Which of the crystals that contain aluminium had the band gap we wanted

Among 14 crystals that contain aluminium, we looked for a crystal whose band gap came to 1.45 eV, to within 0.08 eV, running PBEsol in PySCF 2.15.1 for one candidate at a time. All the crystal structures had been relaxed beforehand with PBE, and those were the structures the calculations used. The mean atomic mass of every candidate was already known and was listed as follows.

```
candidate,structure,mean atomic mass (u)
CaEuAl8,Cmmm,40.8
Sc4AlInN6,Cmmm,33.8
AlInP2,P-4m2,50.9
AlRu3W3Si2,P-62m,104.2
AlInB2N4,P-4m2,27.4
Al2CoPt,Heusler,77.0
LiAlO2,P3m1,16.5
AlInP2,R3m,50.9
ScAlN2,P3m1,25.0
Ga3AlN4,P-43m,36.5
Al2SbAs,R3m,62.7
AlAs,rock salt,51.0
Al2AsP,P4/mmm,40.0
Al4SbAs2P,Pm,51.3
```

For crystals that contain aluminium, earlier results suggested that when the mean atomic mass was higher, the band gap was mostly smaller. That steered the choice.

First up was LiAlO2. Its band gap was 1.84 eV.

That was too high, so the next crystal had a higher mean atomic mass. It was ScAlN2, with 25.0 u, and it gave 3.12 eV.

This time the rule of thumb failed. ScAlN2 took us further from the target, so the mean atomic mass was not all that counted. We kept going. Since the result was above the target, we moved to a higher mean atomic mass and took Al2SbAs (62.7 u), which gave 0.34 eV.

That was too low, so the next crystal had a lower mean atomic mass. It was Ga3AlN4, with 36.5 u, and it gave 2.07 eV.

It was too high, so we went for a crystal with a higher mean atomic mass. That was AlInP2 (P-4m2), at 50.9 u, and it came out at 1.49 eV.

This was the crystal we wanted, so we stopped there.